The aim is to find the strain along [001] under uniaxial stress at which VMo4Si10 (I4/mmm) has a mean nearest-neighbour distance of 2.581 Å, within 0.002 Å. The mean nearest-neighbour distance is calculated with PBEsol in VASP. The available settings are limited to -1.6, -0.8, 0, +0.8 and +1.6 %.

At +0.8 %, the first run yields 2.575 Å. It is known that stretching a crystal usually moves its atoms apart. With the value so far too low, the search moves to +1.6 %, which yields 2.581 Å. This meets the target of 2.581 Å within the tolerance, and no further runs are needed.